Adjusting biaxial strain in the (0001) plane to reach a set band gap for SrZrN2 (R-3m)

At which biaxial strain in the (0001) plane does the band gap of SrZrN2 (R-3m) reach 0.16 eV, within 0.01 eV? This is answered with PBEsol calculations in VASP. Calculations can be carried out only at the following settings: 0, +1.2, +2.4 and +3.6 %.

A first run at +1.2 % yields 0.23 eV.

A second run at 0 % is needed, as the value is too high and one point does not show the direction. It gives 0.16 eV. This meets the target of 0.16 eV within the tolerance, and no further runs are needed after two runs.